### The minimum direct gap of ZnS (wurtzite) as a function of biaxial strain in the (10-10) plane

We seek the biaxial strain in the (10-10) plane that brings the minimum direct gap of ZnS (wurtzite) to 2.582 eV. The tolerance is 0.010 eV. Calculations use SCAN in GPAW. Calculations are available only at -0.75, 0, +0.75 and +1.5 %.

At 0 %, the result is 2.776 eV.
The value lies above the target. A second run, at +1.5 %, gives 2.579 eV and shows the direction.
The run at +1.5 % gives 2.579 eV and meets the target.